The question was at which biaxial strain in the (001) plane the volume per atom of SrHfO3 (I4/mcm) reaches 13.9 Å³, to within 0.1 Å³. I've tried to answer it with PBE calculations in VASP. The set-up only allows runs at 0, +1.5, +3 and +4.5 %, so I can't check any intermediate values.

Starting at +1.5 %, I obtained 14.2 Å³. So far the value had come out too high. As stretching a crystal usually gives it more volume, the sensible next step was 0 %, and that run gave 13.9 Å³. That falls within the tolerance, so no further runs were needed.